The task is to find, among 10 crystals of space group R3c that contain oxygen, one with a maximum zone-centre phonon frequency without LO shift of 603.8 cm⁻¹, within 8.0 cm⁻¹. Candidates are calculated one after another with MACE-MPA-0 in MACE. Earlier calculations provide the mean nearest-neighbour distance of all candidates, listed here.

```
candidate  mean nearest-neighbour distance (Å)
Ag3PO3                                  1.9385
MgTiO3                                  1.9003
ZrMnO3                                  2.0963
GdGaO3                                  2.0331
YScO3                                   2.1189
NaTaO3                                  2.0560
LaYO3                                   2.2838
ScInO3                                  2.0953
LiBiO3                                  2.0258
ZrCdO3                                  2.1171
```

Among crystals of space group R3c that contain oxygen, a larger mean nearest-neighbour distance has mostly gone with a lower maximum zone-centre phonon frequency without LO shift in earlier results. This guides which candidate to try next. MgTiO3 is the first candidate. Its result is 786.6 cm⁻¹. The value is too high. ScInO3, whose mean nearest-neighbour distance is larger at 2.0953 Å, comes next and gives 605.9 cm⁻¹. With this result inside the tolerance, the search stops here, after two runs.